A target transverse speed of sound among crystals of two elements

The aim is to find, among 13 crystals of two elements, one with a transverse speed of sound of 1.68 km/s, within 0.08 km/s. Candidates are calculated one after another with MACE-MPA-0 in MACE. For each candidate, the volume per atom is already known from previous calculations. The table lists these values.

| candidate | structure | volume per atom (Å³) |
|---|---|---|
| NbO2 | rutile | 12.2 |
| BaS | rock salt | 33.8 |
| RbF | rock salt | 23.4 |
| RuO2 | Pa-3 | 10.0 |
| Ti3Ni5 | Amm2 | 12.6 |
| ScRh5 | P6/mmm | 16.6 |
| Al3Fe4 | I4/mmm | 12.6 |
| Co7Si4 | P-6m2 | 11.4 |
| Fe4Pd | R-3m | 12.7 |
| Ge7Sn5 | C2 | 25.7 |
| La3Sn | Cu3Au type | 32.1 |
| Co6Pd | C2/m | 11.7 |
| Ge3Sb4 | P31c | 31.5 |

Earlier results for crystals of two elements show that those with a larger volume per atom mostly have a lower transverse speed of sound. This guides the choice of the next candidate. The search starts with Al3Fe4, which gives 3.37 km/s. The result is above the target. A crystal with a larger volume per atom is next, Ge3Sb4 at 31.5 Å³, and it gives 1.11 km/s. A linear estimate through the last two points gives a volume per atom of about 26.7 Å³. The nearest candidate still untried is Ge7Sn5, at 25.7 Å³, and it gives 1.65 km/s. The result meets the target value 1.68 km/s. This crystal is the one sought, found after three runs.